# A search through crystals that contain nitrogen for a wanted band gap

To find the crystal among 11 crystals that contain nitrogen whose band gap is 3.8 eV, within 0.1 eV, the candidates were calculated one by one with VASP at the r2SCAN+D3(BJ) level. The crystal structures used here had already been relaxed with PBEsol before these calculations were carried out. Since the mean atomic mass is already available for every candidate, it is given in the following table.

| candidate | structure | mean atomic mass (u) |
|---|---|---|
| Ba2N | R-3m | 96 |
| AlBAsN | Pmc2_1 | 32 |
| LaBN2 | P-1 | 44 |
| GaInN2 | P-4m2 | 53 |
| Ba3NaN | P6_3/mmc | 90 |
| ZnN2O6 | Pa-3 | 21 |
| SrZn2N2 | P2/m | 49 |
| Al2GaP2N | Cm | 33 |
| GaInSbN | Pmm2 | 80 |
| GaIn2N3 | Cmcm | 57 |
| Al2In4Sb4PN | P-4m2 | 87 |

The choice of candidates was guided by earlier results for crystals that contain nitrogen, which show that those with a higher mean atomic mass mostly have a smaller band gap.

1. I started with Al2GaP2N, and its band gap comes out as 0.8 eV.
2. As this is too low, a crystal with a lower mean atomic mass was needed, so ZnN2O6 (mean atomic mass of 21 u) came next and gave 3.8 eV.

This value is sufficiently close to the target, so this crystal is the one the search was aiming for.